Screening of crystals that contain tantalum for a target formation energy

Of 12 crystals that contain tantalum, one is sought whose formation energy comes to −2.775 eV/atom, within 0.100 eV/atom. Each candidate is calculated in turn with PBEsol in Quantum ESPRESSO 7.5. The table gives the mean nearest-neighbour distance of the candidates, known from earlier calculations.

```json
[
  {"candidate": "Ta2CrSi6", "structure": "C222", "mean nearest-neighbour distance (Å)": 2.499},
  {"candidate": "TiTaVC2", "structure": "R3m", "mean nearest-neighbour distance (Å)": 2.096},
  {"candidate": "HfTaVC2", "structure": "R3m", "mean nearest-neighbour distance (Å)": 2.146},
  {"candidate": "ZrTaNb4N6", "structure": "P3m1", "mean nearest-neighbour distance (Å)": 2.191},
  {"candidate": "TiTa2NbC4", "structure": "Cm", "mean nearest-neighbour distance (Å)": 2.187},
  {"candidate": "LiTaO3", "structure": "C2/m", "mean nearest-neighbour distance (Å)": 1.985},
  {"candidate": "TaVCN", "structure": "P4/mmm", "mean nearest-neighbour distance (Å)": 2.116},
  {"candidate": "Ta3NbC4", "structure": "C2/m", "mean nearest-neighbour distance (Å)": 2.217},
  {"candidate": "Ba3TaNbO8", "structure": "R3m", "mean nearest-neighbour distance (Å)": 2.028},
  {"candidate": "KTa2AgO6", "structure": "R32", "mean nearest-neighbour distance (Å)": 2.110},
  {"candidate": "TaGaP", "structure": "P-62m", "mean nearest-neighbour distance (Å)": 2.583},
  {"candidate": "TaW2Si3Ge3", "structure": "I4mm", "mean nearest-neighbour distance (Å)": 2.647}
]
```

Among crystals that contain tantalum, a larger mean nearest-neighbour distance has mostly gone with a higher formation energy in earlier results, and the search uses this as a guide. First comes TiTa2NbC4. Its formation energy is −0.771 eV/atom. Too high, so the search moves to a smaller mean nearest-neighbour distance. The choice is LiTaO3, with 1.985 Å, which gives −2.721 eV/atom. This crystal meets the target of −2.775 eV/atom within the tolerance and is the one that was looked for.